Search over pressure for a chosen density of YbZnS2 (R-3m)

I want to know at which pressure the density of YbZnS2 (R-3m) reaches 6.81 g/cm³, within 0.03 g/cm³. I answer this with PBE calculations in VASP. The available runs cover 0, 2, 4, 6 and 8 GPa and nothing in between.

The run at 0 GPa comes out at 6.47 g/cm³. At this point the value was too low, and it is known that pressure raises the density. Following that, I tried 2 GPa, which gave 6.64 g/cm³. Drawing a straight line through the last two results puts the target at about 4.0 GPa. At 4 GPa, the nearest setting I can use, the result is 6.79 g/cm³. That is close enough, so no further runs were needed.